# The entropy at 298 K of crystals of space group Im-3m: a targeted search

Which of 12 crystals of space group Im-3m has an entropy at 298 K of 25.9 J/(K·mol of atoms), within 0.4 J/(K·mol of atoms)? We answer this by calculating one candidate at a time with PET-OMAD-S in UPET.

Previous calculations provide the mean nearest-neighbour distance of all candidates, and we summarise them in the table that follows.

| candidate | mean nearest-neighbour distance (Å) |
|---|---|
| Mg4AgAu3 | 2.822 |
| Sc4CuRu3 | 2.748 |
| Sc3TiRu4 | 2.710 |
| Al4RuOs3 | 2.588 |
| ScZr3Ru4 | 2.781 |
| Al4Ni3Pt | 2.534 |
| Al4Ru3Os | 2.580 |
| RuOs3Si4 | 2.537 |
| TiRu4Si3 | 2.541 |
| LiSc3Pd4 | 2.776 |
| Sc4Cu3Ru | 2.767 |
| Nb7Au | 2.825 |

Previous results for crystals of space group Im-3m suggest a rule we can use here: a larger mean nearest-neighbour distance mostly comes with a higher entropy at 298 K. We pick candidates accordingly. The first calculation, for TiRu4Si3, gives 24.0 J/(K·mol of atoms). That is too low, so a crystal with a larger mean nearest-neighbour distance is next: Al4RuOs3, with a mean nearest-neighbour distance of 2.588 Å. It gives 27.0 J/(K·mol of atoms). A straight line through the last two results puts the target at a mean nearest-neighbour distance of about 2.571 Å. Of the remaining candidates, Al4Ru3Os (2.580 Å) comes nearest. It gives 25.9 J/(K·mol of atoms). That meets the target of 25.9 J/(K·mol of atoms), so the search stops with this crystal.